Question: which of 9 crystals that contain magnesium has a bulk modulus of 108 GPa, within 3 GPa? The bulk modulus is calculated with SevenNet-0 in SevenNet 0.13.0, one candidate at a time. Earlier calculations give the following values of the formation energy for the candidates.

\begin{tabular}{lrr}
\hline
candidate & structure & formation energy (eV/atom) \\
\hline
Mg3CdH6F2 & Amm2 & -0.802 \\
MgAl4CuO8 & F-43m & -2.669 \\
Mg2CdCu & Heusler & -0.052 \\
MgZnGaCuS4 & I-4 & -0.836 \\
Mg3CdO4 & P2/m & -2.235 \\
MgZnCd3O5 & Cm & -1.426 \\
Mg2HfGeO6 & R3 & -2.662 \\
MgScGaO4 & R3m & -2.729 \\
MgFeGe & P-62m & -0.218 \\
\hline
\end{tabular}

Among crystals that contain magnesium, a higher formation energy mostly goes with a lower bulk modulus, according to earlier results. The choice of the next candidate follows this trend. MgAl4CuO8 is taken first. Result: 179 GPa. The result is too high. MgZnGaCuS4, with a higher formation energy of -0.836 eV/atom, follows and gives 66 GPa. A straight line through the previous two results gives a formation energy of about -1.517 eV/atom for the target. Next is MgZnCd3O5 (-1.426 eV/atom), the nearest remaining, with 102 GPa. This is too low, so a crystal with a lower formation energy is next: Mg3CdO4, with a formation energy of -2.235 eV/atom. It gives 147 GPa. The closest result was that of MgZnCd3O5, 102 GPa. By the computed values and the search rule, the wanted formation energy lies between -2.235 eV/atom and -1.426 eV/atom. The list of untried candidates contains none in this range, and the search ends here without a match.